# Crystals of space group R-3m: looking for a chosen mean nearest-neighbour distance

The question now is which of 13 crystals of space group R-3m has a mean nearest-neighbour distance of 1.95 Å, to within 0.01 Å. I calculate the mean nearest-neighbour distance with PET-OMAD-S+D3(BJ) in UPET 0.3.1, one candidate at a time. What I have to start with is the mean atomic mass of each candidate, listed below.

| candidate | mean atomic mass (u) |
|---|---|
| CsAsF6 | 40.23 |
| YAl3N4 | 28.23 |
| Mg3Zn2O5 | 28.37 |
| CuScO2 | 35.12 |
| Al4C3 | 20.57 |
| Sb2Te2Se | 115.54 |
| Y2ScGaN4 | 43.56 |
| YAlIn2N4 | 50.19 |
| BaSrZnMoO6 | 48.23 |
| Y3Sc2N5 | 42.67 |
| Y2Al5InN8 | 33.72 |
| ZrNCl | 46.89 |
| GaAlN2 | 31.18 |

For crystals of space group R-3m, I know from earlier results that the mean nearest-neighbour distance mostly rises with the mean atomic mass. Where I need a larger mean nearest-neighbour distance, I pick a candidate whose mean atomic mass is higher.

Starting with Y3Sc2N5, I get 2.32 Å.

Too high, then. I move to Al4C3, whose mean atomic mass is lower at 20.57 u, and get 1.95 Å.

That is within the tolerance, so this is the crystal I was looking for.